# Finding the biaxial strain in the (001) plane that gives AlGaPN (Pmc2_1) a chosen density

At which biaxial strain in the (001) plane does the density of AlGaPN (Pmc2_1) reach 3.694 g/cm³, to within 0.009 g/cm³? Calculations with RPBE+D3 in GPAW are used to find out. Only the settings -1.5, -0.75, 0, +0.75 and +1.5 % are available for calculation.

We begin at 0 %, which gives 3.780 g/cm³.

The value so far is too high. Since stretching a crystal usually lowers its density, the next setting to try is +1.5 %, which gives 3.695 g/cm³. The result falls within the tolerance, so no further runs are needed. In all, two runs were made.